### Search over strain along [100] under uniaxial stress for a chosen volume per atom of NiPdSiGe (Pm)

Target: a volume per atom of 13.849 Å³ for NiPdSiGe (Pm), within 0.005 Å³. Setting varied: strain along [100] under uniaxial stress. Each run is calculated with PBEsol in VASP 6.6.1. The set of permitted settings is limited to -3, -2, -1 and 0 %.

The first run, at −1 %, gives 13.817 Å³.

The current value is too low. Since stretching a crystal usually gives it more volume, the next run uses 0 %, which gives 13.852 Å³. That lies within the tolerance, which ends the search.